Which of 11 films that contain lithium has an ionisation energy of 2.726 eV, within 0.200 eV? The ionisation energy is calculated with r2SCAN in VASP 6.6.1, one candidate at a time. The geometries used here were relaxed with PBEsol first. The band gap of every candidate has been calculated before. These values appear in the table.

| candidate | crystal structure | film | band gap (eV) |
|---|---|---|---|
| LiInO2(11-20) | R-3m | 4.8 Å | 1.583 |
| Li2CdSiO4(100) | C2/m | 14.4 Å | 2.296 |
| Li3AgHN(001) | – | 10 Å, Ag at the surface | 1.423 |
| Li2CO3(001) | C2/c | 11.2 Å | 5.774 |
| Li4BrCl3(010) | C2/m | 7.3 Å | 5.654 |
| Li3P(10-10) | P6_3/mmc | 14.6 Å | 0.557 |
| Li3Ag2Br5(001) | – | 14 Å, Ag at the surface | 1.671 |
| Li4NCl(11-20) | R-3m | 7.2 Å | 1.804 |
| BaLiBi(11-20) | P-6m2 | 9.7 Å | 0.398 |
| NaLiCl2(110) | P4/mmm | 8.1 Å | 6.182 |
| LiZnP(110) | – | 8 Å, Li at the surface | 1.640 |

For films that contain lithium, band gap and ionisation energy mostly rise together in earlier results. A larger band gap thus points to a higher ionisation energy. This rule is limited to films that contain lithium.

The search begins with LiZnP(110). The result is 4.208 eV. The result is above the target, so we pick a crystal with a smaller band gap. This is BaLiBi(11-20), with 0.398 eV. It yields 2.794 eV. This crystal meets the target. No further candidates are needed.